Among 10 crystals that contain aluminium, a crystal with a Young's modulus of 283.8 GPa (tolerance 3.0 GPa) was sought. Each candidate was calculated in turn with PBE in CP2K 2026.2. Previously calculated formation energies of the candidates are listed below.

```json
[
  {"candidate": "Al3AsP2 (P3m1)", "formation energy (eV/atom)": -0.5968},
  {"candidate": "Al4SbAs3 (Pmm2)", "formation energy (eV/atom)": -0.4022},
  {"candidate": "Al3SbAs2 (I-4m2)", "formation energy (eV/atom)": -0.3686},
  {"candidate": "AlBPN (P3m1)", "formation energy (eV/atom)": -0.7994},
  {"candidate": "Al2GaInSb4 (I-42m)", "formation energy (eV/atom)": -0.1662},
  {"candidate": "AlIn3Sb2P2 (R3m)", "formation energy (eV/atom)": -0.1406},
  {"candidate": "TiAlCoAg (P4mm)", "formation energy (eV/atom)": -0.2506},
  {"candidate": "AlGaSbAs (P3m1)", "formation energy (eV/atom)": -0.2296},
  {"candidate": "Al2CuAg (P2/m)", "formation energy (eV/atom)": -0.0446},
  {"candidate": "Al4BiP3 (Amm2)", "formation energy (eV/atom)": -0.3826}
]
```

Among crystals that contain aluminium, earlier data showed formation energy and Young's modulus mostly moving in opposite directions: a higher formation energy usually meant a lower Young's modulus. Candidates were picked accordingly.

The first candidate was Al2CuAg, with a Young's modulus of 78.8 GPa. With the result too low, the search moved to a lower formation energy: Al3AsP2 (-0.5968 eV/atom), which gave 114.6 GPa. Since the value fell short of the target, AlBPN was chosen for its lower formation energy of -0.7994 eV/atom. The result was 285.1 GPa. This crystal matched the requirement, and the search ended after three runs.